The question here is which of 11 crystals that contain tantalum has a formation energy of −0.370 eV/atom, within 0.060 eV/atom. We calculate the formation energy one candidate at a time with r2SCAN in VASP.

Here is the mean nearest-neighbour distance for each candidate, known from earlier calculations:

```
candidate   structure  mean nearest-neighbour distance (Å)
TaPO           P2_1/c                               2.1546
ZrHf2TaSi8       C222                               2.6060
TaRuW            Amm2                               2.6807
TaAl             P3m1                               2.8507
Ta2WN3             P3                               2.0635
Ta3Nb2N5         Amm2                               2.2213
Ta2W3CN4        P-6m2                               2.1875
K3Ta3B2O12      P-62m                               1.8423
Ta3NbRu4       I4/mmm                               2.7128
HfTa2NbC4         R3m                               2.2443
TaNb5N6         P-62m                               2.2028
```

We can use a trend from earlier results: among crystals that contain tantalum, the mean nearest-neighbour distance and the formation energy mostly rise together. So when the formation energy should be higher, we pick a candidate whose mean nearest-neighbour distance is larger.

First up is TaAl, with a formation energy of −0.038 eV/atom. The result exceeds the target, so a smaller mean nearest-neighbour distance is needed. Ta3NbRu4 has 2.7128 Å and gives −0.341 eV/atom. That matches the target of −0.370 eV/atom, and we can stop after two runs.